### Search among crystals of four elements for a target Debye temperature

Candidates are taken from 14 crystals of four elements and calculated one by one with the unnamed plane-wave code at the PBEsol level, until one has a Debye temperature within 10.00 K of 428.70 K. The table lists the mean nearest-neighbour distance of every candidate, taken from earlier calculations.

```
candidate    structure  mean nearest-neighbour distance (Å)
LuYTa2O8            C2                                 1.96
Al2GaB5N8           Pm                                 1.62
Zn3HgSeS3          R3m                                 2.37
MgZn3Cd2O6        P31m                                 1.99
Mg2Si2AsP3          C2                                 2.33
Zr3Al3PdIr2      P-62m                                 2.66
TaReMoP3           P-6                                 2.44
La2HSe2F         P-6m2                                 2.62
Ti6AlSnC2        Fm-3m                                 2.26
Al2GaB2As5        Imm2                                 2.28
Li2HgSiSe4       I-42m                                 2.39
InCu2BSe4          I-4                                 2.23
Ba2AlSbO6       P4/mmm                                 2.13
Sn3PbSeS3         Immm                                 2.90
```

Earlier results for crystals of four elements show that those with a larger mean nearest-neighbour distance mostly have a lower Debye temperature. This guides the choice of candidates.

1. MgZn3Cd2O6 is calculated first. Result: 330.07 K.
2. The value is too low. LuYTa2O8, whose mean nearest-neighbour distance is smaller at 1.96 Å, is calculated next and gives 432.88 K.

This crystal is the one that was looked for.